Screening crystals that contain tantalum for a chosen formation energy

In this exercise, the formation energy of 16 crystals that contain tantalum is calculated candidate by candidate with PET-OMAD-S in UPET, until one is found at -0.38 eV/atom within 0.05 eV/atom.

Earlier calculations provide the mean nearest-neighbour distance for every candidate. These values are collected below.

| candidate | mean nearest-neighbour distance (Å) |
|---|---|
| TiTa2Nb2N5 (I4/mmm) | 2.139 |
| Ta2Nb2Si3Ge (Pm) | 2.622 |
| TaPd (P4/mmm) | 2.787 |
| Ta3Nb (P2/m) | 2.828 |
| TaC (P3m1) | 2.069 |
| TiTaW2N4 (P3m1) | 1.948 |
| Ta3As5 (Pmmm) | 2.706 |
| TaPt (Pmma) | 2.783 |
| Ta2Nb3C5 (Amm2) | 2.251 |
| Ta3In5 (Im-3m) | 2.948 |
| TiTa2MoSi4 (Pmm2) | 2.599 |
| TiTaW2 (Cmm2) | 2.720 |
| ZrTaN2 (C2/m) | 2.204 |
| Ti2TaNbRu4 (P4/mmm) | 2.679 |
| Zr2TaGe2 (P4/mbm) | 2.637 |
| TiTaMo2 (Pmmm) | 2.704 |

Among crystals that contain tantalum, a larger mean nearest-neighbour distance has mostly gone together with a higher formation energy in earlier results. We use this tendency to choose among the candidates. Starting with TiTa2Nb2N5, we obtain -1.33 eV/atom. As the result is too low, we proceed to TiTaMo2, whose mean nearest-neighbour distance of 2.704 Å is larger. The calculation gives -0.08 eV/atom. A straight line through the last two results puts the target at a mean nearest-neighbour distance of about 2.568 Å. Of the remaining candidates, TiTa2MoSi4 comes nearest (2.599 Å), and it gives -0.40 eV/atom. The result matches the target of -0.38 eV/atom within the tolerance, so this is the crystal we were looking for.